## Finding the biaxial strain in the (001) plane at which Ga2AsP (Pmn2_1) has a desired minimum direct gap

The aim was to find the biaxial strain in the (001) plane at which Ga2AsP (Pmn2_1) attained a minimum direct gap of 0.968 eV within 0.010 eV. Calculations were performed with PBEsol in VASP 6.6.1. Only the settings -1, 0, +1 and +2 % were available for the calculations.

At 0 %, the initial run resulted in 1.042 eV. The first value was too high. To find the direction of change, a run at -1 % was added, yielding 1.084 eV. A straight line through the last two runs reached the target at about +1.8 %. The nearest available setting, +2 %, gave 0.807 eV. Since the target fell between the values obtained at 0 % and +2 %, an intermediate run at +1 % followed and yielded 0.961 eV. The target of 0.968 eV was thus met within the tolerance, and no further runs were made.

All runs described above are listed below in the order in which they were carried out.

| strain (%) | minimum direct gap (eV) |
|---|---|
| 0 | 1.042 |
| -1 | 1.084 |
| 2 | 0.807 |
| 1 | 0.961 |